This search looks for the biaxial strain in the (001) plane at which the minimum direct gap of SnSiO4 (I4_1md) comes to 2.269 eV, within 0.020 eV. Each run uses PBEsol in VASP 6.6.1. Only the values -2.4, -1.2, 0, +1.2 and +2.4 % can be sampled in the calculations.

At 0 %, the first run gives 2.355 eV. The value is too high. A second run, at -2.4 %, is needed to see which way to go. It gives 2.551 eV. A linear estimate from the last two runs puts the target near +1.1 %. The closest setting is +1.2 %. It gives 2.271 eV. With 2.271 eV at +1.2 %, the target of 2.269 eV is met. In total, three runs were made.